### Surface energy among films that contain magnesium

We look among 14 films that contain magnesium for one with a surface energy of 1.0 J/m², within 0.1 J/m². Each candidate is calculated separately with HSE06 in the unnamed plane-wave code.

Before starting, it helps to collect what earlier calculations tell us about the mean nearest-neighbour distance of each candidate:

```
candidate         crystal structure    film  mean nearest-neighbour distance (Å)
MgTe(11-20)               NiAs type   6.3 Å                               2.7961
Mg2C(111)              antifluorite  15.7 Å                               2.3429
SrMg2As2(10-11)               P-3m1  13.5 Å                               2.7488
Mg2CdSeS2(010)               Cmc2_1   3.6 Å                               2.3996
MgTiO3(11-20)                   R3c  10.1 Å                               1.8680
MgZn2P2(11-20)                P-3m1   3.9 Å                               2.4010
MgZnTe2(110)                  I-42d  20.0 Å                               2.6763
Mg2ZnSe2S(100)               Cmc2_1  12.3 Å                               2.4370
MgHgTe2(110)                  I-42d   9.1 Å                               2.7589
BaMg2As2(11-20)               P-3m1   6.7 Å                               2.7596
Mg2V2O7(110)                   C2/m  15.1 Å                               1.7552
Mg2Zn2HgSe5(100)              I-4m2   6.2 Å                               2.4874
Mg2SbN3(110)                 Cmc2_1   5.1 Å                               1.9552
MgSiO3(110)                    Cmcm   7.7 Å                               1.7551
```

For films that contain magnesium, earlier results suggest a simple rule: a larger mean nearest-neighbour distance usually means a lower surface energy. We let this rule steer the search. Starting with Mg2Zn2HgSe5(100), we find a surface energy of 0.4 J/m². As the value falls short of the target, the next candidate is chosen with a smaller mean nearest-neighbour distance. This is Mg2SbN3(110) (1.9552 Å), which yields 1.8 J/m². Drawing a straight line through the last two results, we expect the target at a mean nearest-neighbour distance of roughly 2.2593 Å. We take Mg2C(111) (2.3429 Å) and obtain 1.0 J/m². That makes it the crystal we set out to find.